Biaxial strain in the (010) plane as a means to set the effective hole mass of W3MoS8 (Imm2)

The target is an effective hole mass of 0.675 mₑ ± 0.008 mₑ for W3MoS8 (Imm2). The required biaxial strain in the (010) plane is found from PBE+D3(BJ) runs in the unnamed plane-wave code. The accessible settings are restricted to -3, -2, -1 and 0 %.

The run at 0 % returns 0.659 mₑ.

An end setting was tried first, and its result fell below the target. Settings on one side are left, so -1 % is run next, yielding 0.701 mₑ.

The search ends without a match. The target of 0.675 mₑ falls between the results for -1 % and 0 %, adjacent settings, yet neither is within tolerance. The nearest is 0 % (0.659 mₑ). Interpolating linearly, the target would be reached at about -0.4 %.